r2SCAN calculations in the unnamed code are used to find the pressure at which the volume per atom of BP (zinc blende) equals 11.30 Å³ to within 0.06 Å³. Runs are available at -2, -1, 0, 4.2, 9, 18, 30, 45 and 60 GPa and at no other settings.

At 0 GPa, the starting point, the calculation yields 11.67 Å³. The value obtained so far is too high. Since pressure lowers the volume per atom, the next run uses 30 GPa, which gives 10.17 Å³. Drawing a straight line through the last two points puts the target near 7.4 GPa. We run the closest available setting, 9 GPa, and obtain 11.12 Å³. From the last two results, a linear estimate places the target at roughly 5.0 GPa. The run at 4.2 GPa, the nearest available setting, yields 11.40 Å³. Since 4.2 GPa and 9 GPa are neighbours among the available settings and the target of 11.30 Å³ lies between their results, there is nothing further to try. Neither result is within the tolerance. The nearer one belongs to 4.2 GPa, at 11.40 Å³. Interpolating linearly between them, the target would be met at roughly 5.9 GPa.